Using r2SCAN in GPAW 26.7.0, the mean nearest-neighbour distance is calculated candidate by candidate until one of the 9 crystals of space group I-4m2 comes within 0.01 Å of 2.14 Å. Below, each candidate is shown with its mean atomic mass, which is available in advance.

```
candidate  mean atomic mass (u)
Cd3Se2S                    87.9
AlGa2As3                   65.2
ZrCoRuSi2                  61.5
Ge4SnC                     70.2
AlGa2Sb3                   88.6
AlGa2P3                    43.2
ScAlIn2N4                  44.7
AlIn2Sb2P                  88.5
Al2BSbAs2                  56.1
```

Within crystals of space group I-4m2, earlier results point to a larger mean nearest-neighbour distance for those with a higher mean atomic mass, in most cases. This serves as a guide in the search. A first calculation for ZrCoRuSi2 yields a mean nearest-neighbour distance of 2.43 Å. That is too high, so a crystal with a lower mean atomic mass comes next: ScAlIn2N4, with 44.7 u. It gives 2.14 Å. This crystal is the one that was looked for, found after two runs.